Here the goal is a transverse speed of sound of 4.328 km/s, to within 0.090 km/s, among 11 crystals of four elements. I did the calculations one by one with GFN1-xTB in tblite. The table below gives the known mean atomic mass of each candidate.

| candidate | structure | mean atomic mass (u) |
|---|---|---|
| Ga4SbAsP2 | P-42m | 67.2 |
| Al3Ga3As2P4 | Cm | 47.0 |
| Al2Ga6As7P | Cm | 64.2 |
| AlGa3TlAs5 | R3m | 81.5 |
| Al2In3AsP4 | Cm | 59.7 |
| Al4SbAsP2 | R3m | 45.8 |
| Al2Ga2InP5 | Cm | 46.3 |
| Al3Ga4As6P | I-4m2 | 60.0 |
| AlB3P2N2 | Cm | 18.7 |
| Si5Ge5PbC | Cm | 60.2 |
| TiVCN | P4/mmm | 31.2 |

In earlier results for crystals of four elements, the ones with a higher mean atomic mass mostly had a lower transverse speed of sound, which is what I used here.

I started with Al3Ga4As6P, which gives 2.649 km/s.

The value is too low, so AlB3P2N2 is tried next for its lower mean atomic mass of 18.7 u. It gives 5.645 km/s.

A straight line through the last two results puts the target at a mean atomic mass of about 36.9 u. Of the candidates left, TiVCN comes nearest with 31.2 u, and it gives 4.347 km/s.

This crystal is the one I was searching for.